### Finding a crystal with a chosen transverse speed of sound among crystals with the rock-salt structure

One at a time, candidates from 10 crystals with the rock-salt structure are calculated with CHGNet 0.3.0 in the chgnet package, until one shows a transverse speed of sound of 1.219 km/s within 0.080 km/s. Already available for all candidates is the mean atomic mass, listed here:

| candidate | mean atomic mass (u) |
|---|---|
| CrN | 33 |
| YBi | 149 |
| AlN | 20 |
| YP | 60 |
| TaN | 97 |
| SnSe | 99 |
| LaAs | 107 |
| MoC | 54 |
| LaP | 85 |
| ScP | 38 |

Earlier results for crystals with the rock-salt structure show that those with a higher mean atomic mass mostly have a lower transverse speed of sound. This guides the choice of the next candidate. Starting with YP, the transverse speed of sound comes out at 2.362 km/s. The result is above the target. The next candidate, LaP, has a higher mean atomic mass of 85 u and gives 1.756 km/s. On a straight line through the two latest results, the target corresponds to a mean atomic mass near 107 u. Next is LaAs, the closest of those left at 107 u. It gives 1.361 km/s. Too high, so YBi is tried next, with a higher mean atomic mass of 149 u. Its result is 1.286 km/s. At 1.286 km/s, YBi meets the target, and the search is complete after four runs.